For La2PdO4 (I4/mmm), the lattice parameter a depends on pressure. Which value gives 4.0244 Å, within 0.0030 Å? r2SCAN calculations in VASP decide. For this search, the available settings are 0, 2, 4, 6 and 8 GPa. Values in between cannot be calculated.

The search begins at 2 GPa, with a result of 4.0515 Å.

Our value is too high. Because pressure usually shortens the lattice parameters, the search moves toward 4 GPa. That run gives 4.0384 Å.

Draw a straight line through the last two results. It hits the target at about 6.1 GPa. We run the nearest setting, 6 GPa, and get 4.0261 Å.

The result matches 4.0244 Å within the tolerance. We stop here.